At which biaxial strain in the (001) plane does the in-plane stress of SiGe2Sn3N8 (Pm) reach 4.451 GPa, within 0.500 GPa? Calculations with r2SCAN in VASP answer this. We can run the calculation at -2, -1, +1 and +2 % only.

First run: -2 %. Result: -5.096 GPa. So far the value is too low. Since more stretching needs more tensile stress, we move to -1 %. The result is -2.495 GPa.

Draw a straight line through the last two results. It meets the target near +1.7 %. So the next run is at +2 %, which gives 4.790 GPa. This is within the tolerance of the target value. We stop here after three runs.